# Finding the share of Ru replaced by Gd that gives AlRu (CsCl type) the required lattice parameter a

This search finds the share of Ru replaced by Gd that brings the lattice parameter a of AlRu (CsCl type) to 3.134 Å, with a tolerance of 0.006 Å. All runs were done with MACE-MPA-0 in MACE 0.3.16. For this question, the choice is limited to 0, 6.25, 12.5 and 25 %, since those are the only settings at which runs are possible.

Run 1 is at 6.25 % and yields 3.041 Å.

That is too low, and a single run does not tell us which way to move. A second run at 0 % gives 3.009 Å.

A straight line through the last two runs reaches the target at about 24.4 %. The nearest available setting is 25 %, which gives 3.133 Å.

This is acceptably close to the target of 3.134 Å, so the search is complete.